## Determination of the share of Pb replaced by Sn at which Pb (fcc) attains a target mean nearest-neighbour distance

The share of Pb replaced by Sn at which the mean nearest-neighbour distance of Pb (fcc) reaches 3.458 Å, within 0.008 Å, was sought by calculations at the PET-OMAD-S level with UPET 0.3.1. Runs are available at 0, 25, 50, 75 and 100 % only.

A first calculation was made at 0 %, yielding 3.490 Å. A value above the target was obtained in the first run, which used a setting at one end of the range. The search is therefore continued on the one remaining side, with 25 %. The result is 3.453 Å. This lies within the tolerance, and the search is ended. By interpolation between the runs, exactly 3.458 Å would be reached at about 21.6 %.